We look for the biaxial strain in the (001) plane at which AlB5P3N3 (Cm) has a minimum direct gap of 1.20 eV. A result within 0.02 eV of this counts as a match. All runs use GFN1-xTB in tblite. These calculations did not relax the structures themselves. The structures had already been relaxed with PBE+D3(BJ). Only the following settings are open to us for calculations: -2.4, -1.6, -0.8 and 0 %. Any answer must come from one of these.

The search starts at -0.8 %, where the result is 1.15 eV.

This is too low. From one run alone we cannot tell which way to move, so a second run is made at 0 %. It gives 1.27 eV.

Between -0.8 % and 0 % there is no further setting to try, and the target of 1.20 eV falls between their results. Since neither lies within the tolerance, no setting matches. Of the two, -0.8 % comes closest, giving 1.15 eV. Joining the two results by a straight line, we would reach the target at about -0.47 %.